Finding the biaxial strain in the (111) plane that gives Si (diamond) a chosen minimum optical phonon frequency

The question is which biaxial strain in the (111) plane brings the minimum optical phonon frequency of Si (diamond) to 515 cm⁻¹, within 2 cm⁻¹. Runs with PBE in CP2K 2026.2 are used to find it. Each calculation must use one of the settings -2.4, -1.2, +1.2 and +2.4 %. Settings outside this list are not available.

The first run, at +1.2 %, gives 498 cm⁻¹. This value is too low. A single run does not show which way to go, so a second run is made at −2.4 %. It gives 521 cm⁻¹. The last two runs suggest, by a linear estimate, a setting of about −1.5 %. The closest available one is −1.2 %. It gives 515 cm⁻¹. The target was 515 cm⁻¹, and this result lies within the tolerance. The search therefore ends.